The biaxial strain in the (001) plane is sought at which the band gap of HfGeO4 (Cmmm) comes to 1.598 eV, within 0.005 eV. The band gap is calculated with LDA in VASP. Restriction: the setting is limited to -1, 0, +1 and +2 %.

Run 1 (0 %): 1.633 eV.

Above the target, with no direction known from a single run. Run 2, at +2 %: 1.567 eV.

A straight line through the last two runs reaches the target at about +1.1 %. The nearest available setting is +1 %, which gives 1.599 eV.

That meets the target: +1 %, with 1.599 eV, after three runs.

Table of runs, in the order performed:

```
strain (%)  band gap (eV)
0                   1.633
2                   1.567
1                   1.599
```